### Finding the biaxial strain in its plane at which Bi2Te2Se (single layer) reaches a target mean nearest-neighbour distance

Find the biaxial strain in its plane at which Bi2Te2Se (single layer) has a mean nearest-neighbour distance of 3.035 Å, within 0.002 Å. The runs use PET-OMat-S+D3(BJ) in UPET 0.3.1. We may compute the crystal at -2, -1, 0, +1 and +2 % and at no other setting.

At -1 %, the first run gives 3.044 Å. So far the result is too high, and stretching a crystal usually moves its atoms apart. This points to -2 %, which gives 3.036 Å. So the setting sought is -2 %, where the value is 3.036 Å. It took two runs to reach 3.035 Å.